## Finding the biaxial strain in the (001) plane that gives SiSn (Pmma) a chosen mean nearest-neighbour distance

Here the task is to find the biaxial strain in the (001) plane that brings the mean nearest-neighbour distance of SiSn (Pmma) to 2.4857 Å, with a tolerance of 0.0008 Å. The runs are done with GFN1-xTB in tblite 0.8.0. Keep in mind that the only settings I am able to compute are -2.4, -1.6, -0.8 and 0 %.

To start, I take -0.8 % and get 2.4962 Å. I have a value that is too high. Because stretching a crystal usually moves its atoms apart, the next setting to try is -2.4 %, and it yields 2.4861 Å. This is near enough to 2.4857 Å, and the search is finished.